The aim is to find the pressure that brings the lattice parameter c of MgF2 (rutile) to 3.043 Å within 0.003 Å, using PBE calculations performed in GPAW. The available runs are restricted to the settings 0, 3, 6 and 9 GPa.

The search starts at 0 GPa, where the result is 3.090 Å. As the current value is too high and pressure usually shortens the lattice parameters, the search moves to 3 GPa. The result there is 3.066 Å.

A straight line through the last two runs reaches the target at about 5.9 GPa. The nearest available setting is 6 GPa, which gives 3.043 Å. The result agrees with the target of 3.043 Å within the tolerance, so no further run is needed.